## Tuning the strain normal to the plane of YIn3N4 (Cmmm) by varying the biaxial strain in the (100) plane

The task is to find the biaxial strain in the (100) plane at which YIn3N4 (Cmmm) has a strain normal to the plane of -0.521 %, within 0.100 %. The calculations are carried out with MACE-MPA-0 in MACE. Calculations are possible at -1.5, -0.75, +0.75 and +1.5 %, but not at any setting in between.

At -1.5 %, the first calculation gives 1.044 %.

The current value is too high, and a crystal that is stretched in a plane usually gets thinner across it. This points towards +0.75 %, where the result is -0.469 %.

That is within the tolerance, so the search finishes after two runs.